# Search among crystals of space group Cmcm for a target volume per atom

Sought: a crystal among 13 crystals of space group Cmcm whose volume per atom is 42.663 Å³, within 1.000 Å³. The volume per atom is obtained with PET-MAD-S 1.6 in UPET, for one candidate at a time.

The following table gives the known mean atomic mass of each candidate.

| candidate | mean atomic mass (u) |
|---|---|
| InBr | 97 |
| NbB | 52 |
| YGe | 81 |
| NaBH4 | 6 |
| K4Sb3 | 75 |
| C | 12 |
| Na2AgSb | 69 |
| CsYHgSe3 | 110 |
| Hf3AlN | 115 |
| BaFe2S3 | 58 |
| SrTlI3 | 135 |
| MoC | 54 |
| TaBiO4 | 76 |

In the earlier results for crystals of space group Cmcm, the volume per atom was mostly larger for crystals whose mean atomic mass is higher. This trend guided the order in which candidates were examined. The search begins with TaBiO4, which gives 14.017 Å³. The last value lies below the target. Moving to a higher mean atomic mass, SrTlI3 (135 u) is calculated, and 43.348 Å³ is obtained. The target 42.663 Å³ is thereby met, so this crystal was taken as the one looked for.